### Exercise: choosing among crystals of three elements by volume per atom

Problem: 10 crystals of three elements are candidates for a volume per atom of 13.8 Å³, within 0.5 Å³. We calculate them one by one with PET-OMat-S in UPET.

The candidates, with their known mean atomic mass:

```
candidate  structure  mean atomic mass (u)
Si3Sn5C4          Pm                    60
SiGe2Pb        P-4m2                    95
MgCo6Sn6      P6/mmm                    84
Sc4AlN5       I4/mmm                    28
AgAu4Pd        P-6m2                   167
GaIn2N3       Cmc2_1                    57
GaInN2         P-3m1                    53
Ga5SbAs4          Cm                    77
CoPdGe2       Pmc2_1                    78
Ti2InW        P4/mmm                    99
```

For crystals of three elements, earlier results show that those with a higher mean atomic mass mostly have a larger volume per atom, so the choice follows mean atomic mass.

Candidate 1 is MgCo6Sn6, which gives 16.3 Å³. The result is above the target, so we move to a lower mean atomic mass and take Si3Sn5C4, at 60 u. Result: 18.8 Å³. Si3Sn5C4 goes the wrong way, contrary to the rule of thumb. So mean atomic mass is not the whole story. We go on. To bring the value down, we choose a lower mean atomic mass. Sc4AlN5 has 28 u and gives 11.0 Å³. Linear estimate from the last two results: a mean atomic mass of about 39 u. The closest remaining candidate is GaInN2, at 53 u. It gives 13.5 Å³. This is the one looked for. It agrees with 13.8 Å³ within the tolerance.